**Finding a target band gap within crystals of three elements**

Task: among 9 crystals of three elements, find one with a band gap of 4.981 eV, within 0.100 eV. The band gap is calculated one candidate at a time with HSE06 in the unnamed plane-wave code. Before these calculations, all structures had been relaxed with r2SCAN. For all candidates, the mean atomic mass is available beforehand:

```json
[
  {"candidate": "TaAl3Ni2", "structure": "P4/mmm", "mean atomic mass (u)": 63.21},
  {"candidate": "ZnCd3S4", "structure": "P-43m", "mean atomic mass (u)": 66.36},
  {"candidate": "GaAl3N4", "structure": "P6_3mc", "mean atomic mass (u)": 25.84},
  {"candidate": "Ga2SbP", "structure": "P3m1", "mean atomic mass (u)": 73.05},
  {"candidate": "ScInO3", "structure": "R-3c", "mean atomic mass (u)": 41.55},
  {"candidate": "FeCo4Ni4", "structure": "I4/mmm", "mean atomic mass (u)": 58.48},
  {"candidate": "Ag2GeTe3", "structure": "Cmc2_1", "mean atomic mass (u)": 111.86},
  {"candidate": "Al4CuIr5", "structure": "P4/mmm", "mean atomic mass (u)": 113.26},
  {"candidate": "Ga3B2As5", "structure": "R3m", "mean atomic mass (u)": 60.54}
]
```

For crystals of three elements, a higher mean atomic mass has mostly come with a smaller band gap in earlier results, and the choice uses this. The first candidate is Ga3B2As5. Its band gap comes out as 0.780 eV. Below target, so GaAl3N4 is chosen for its lower mean atomic mass of 25.84 u. It yields 4.938 eV. With this result, the crystal sought is identified.